# Selecting one of the crystals of space group R-3m that contain oxygen by its mean nearest-neighbour distance

We want a crystal among 9 crystals of space group R-3m that contain oxygen whose mean nearest-neighbour distance is 2.331 Å to within 0.010 Å. Each candidate is calculated separately with SevenNet-l3i5 in SevenNet.

The table lists the known mean atomic mass of every candidate.

```
candidate    mean atomic mass (u)
Mg5Zn2O7                       26
Zr2Hf2TiO10                    50
YMn2O4                         38
Sc3AlCd2O8                     37
LiGaO2                         27
Zr2CO                          53
Cu2H3BrO3                      29
Mg4Cd3O7                       39
Pd3Bi2O2                      110
```

Earlier results for crystals of space group R-3m that contain oxygen show that those with a higher mean atomic mass mostly have a larger mean nearest-neighbour distance. This guides the choice.

1. We begin with LiGaO2. Its mean nearest-neighbour distance comes out as 2.062 Å.
2. The result lies below the target. A crystal with a higher mean atomic mass comes next, Zr2Hf2TiO10 (50 u), and gives 2.153 Å.
3. Since the value falls short of the target, we pick Zr2CO, with a higher mean atomic mass of 53 u. Its result is 2.318 Å.
4. The value is too low. Moving to a higher mean atomic mass, we take Pd3Bi2O2, whose mean atomic mass is 110 u, and obtain 2.333 Å.

That matches the target of 2.331 Å, and the search among the crystals stops here.